The task is to identify which of 11 crystals that contain tellurium has a band gap of 0.916 eV, within 0.060 eV. The band gap is calculated for one candidate at a time with PBEsol in VASP. For each candidate, the formation energy is already known from previous calculations and is listed below.

| candidate | structure | formation energy (eV/atom) |
|---|---|---|
| MnCrTeS | P3m1 | -0.2226 |
| Cd10Te3Se5S2 | Pm | -0.4927 |
| Sn2Pb3Te3Se2 | Imm2 | -0.3902 |
| Li2Mn3Te4 | Cm | -0.2221 |
| CdPb3Te3Se | Amm2 | -0.3625 |
| Mg2ZnCdTe4 | P-4m2 | -0.5905 |
| Mg2GaCuTe4 | I-42m | -0.4941 |
| Sn2Pb2Te3Se | I4/mmm | -0.3441 |
| SnPb5Te6 | C2/m | -0.3566 |
| Li2Ga2TeO3 | C2 | -1.5992 |
| BaZnTeSe | R3m | -0.9284 |

Among crystals that contain tellurium, a higher formation energy has in earlier results mostly gone with a smaller band gap. The choice of candidates is guided accordingly.

Starting with MnCrTeS, the calculation yields a band gap of 0.000 eV. With the result too low, a candidate with a lower formation energy is selected, namely BaZnTeSe at -0.9284 eV/atom. It yields 0.957 eV. The search is therefore complete, with this crystal as the result after two runs.